Crystals with the wurtzite structure screened for minimum direct gap

We look for a minimum direct gap of 9.666 eV, within 0.200 eV, among 14 crystals with the wurtzite structure. Each candidate gets its own HSE03 calculation in VASP 6.6.1. The crystal structures were relaxed beforehand with PBE. The mean atomic mass is known for every candidate. It is given below:

| candidate | mean atomic mass (u) |
|---|---|
| GaSb | 96 |
| AlAs | 51 |
| BP | 21 |
| BN | 12 |
| AlSb | 74 |
| GaP | 50 |
| AlN | 20 |
| InN | 64 |
| GaN | 42 |
| BeSe | 44 |
| MgO | 20 |
| GaAs | 72 |
| BeTe | 68 |
| AlP | 29 |

We rely on a trend seen in crystals with the wurtzite structure. There, the minimum direct gap is mostly smaller when the mean atomic mass is higher. The trend applies only to crystals with the wurtzite structure.

The search begins with BeTe. The result is 3.282 eV. This is too low. The next candidate should have a lower mean atomic mass. BN, at 12 u, gives 9.599 eV. This crystal meets the target. No further candidates are needed.